Which of the crystals of space group R3m that contain nickel reaches a chosen density of states near the Fermi level

Among 8 crystals of space group R3m that contain nickel, we seek a density of states near the Fermi level of 1.63 states/eV per atom, allowing a deviation of 0.03 states/eV per atom. Calculations with LDA in VASP proceed one candidate at a time. The following table gives, for every candidate, the volume per atom known from earlier calculations.

| candidate | volume per atom (Å³) |
|---|---|
| Mn2Fe4CoNi | 10.288 |
| NiPtTe2 | 20.388 |
| Fe4CoNiPd2 | 11.831 |
| Fe4CoNiPt2 | 12.001 |
| NiPtS2 | 15.396 |
| NiSnSb2 | 26.950 |
| NiPtSe2 | 17.230 |
| TaNi3CuW | 12.042 |

The choice of the next candidate follows a trend seen in earlier results for crystals of space group R3m that contain nickel: a larger volume per atom mostly comes with a lower density of states near the Fermi level.

The first candidate is NiPtSe2, and its density of states near the Fermi level comes out as 0.55 states/eV per atom. The value lies below the target. We therefore choose Mn2Fe4CoNi, with a smaller volume per atom of 10.288 Å³, and obtain 1.63 states/eV per atom. The crystal therefore satisfies the condition, and the search stops here.